Searching crystals that contain indium for a given longitudinal speed of sound

Here the task is to find, among 12 crystals that contain indium, a crystal whose longitudinal speed of sound is 7.36 km/s, with a tolerance of 0.10 km/s. Each candidate is calculated separately with PET-OMat-S, running UPET 0.3.1.

What I have to start with is the mean atomic mass of each candidate, listed below.

| candidate | structure | mean atomic mass (u) |
|---|---|---|
| Y2ScIn5N8 | Pm | 56.8 |
| In8As5P3 | Amm2 | 86.6 |
| LiIn2Ru | Heusler | 84.4 |
| TiIn6W | C2/m | 115.1 |
| Al2GaIn3N6 | P31m | 46.0 |
| Al2InAsN2 | P3m1 | 45.3 |
| MnIn2FeO6 | P-6m2 | 43.6 |
| AlIn4N5 | C2/m | 55.6 |
| Al3Ga3In2N8 | Pm | 39.5 |
| InBSb2 | P-4m2 | 92.3 |
| YSc2InN4 | Pmmm | 43.7 |
| In4Ni5Sn | Cm | 87.1 |

Within crystals that contain indium, earlier results point to a trend: the mean atomic mass and the longitudinal speed of sound mostly move in opposite directions. I choose the next candidate with this in mind. Starting with Al2GaIn3N6, I get 6.61 km/s. The result is too low. The next candidate should have a lower mean atomic mass, so I take MnIn2FeO6, with 43.6 u, and obtain 6.40 km/s. Contrary to what the rule of thumb suggests, MnIn2FeO6 is further from the target than before. The mean atomic mass alone does not settle the matter, so I go on. Since the value lies below the target, I choose a crystal with a lower mean atomic mass. This is Al3Ga3In2N8 (39.5 u), which gives 7.28 km/s. That is within the tolerance, so this is the crystal I was looking for.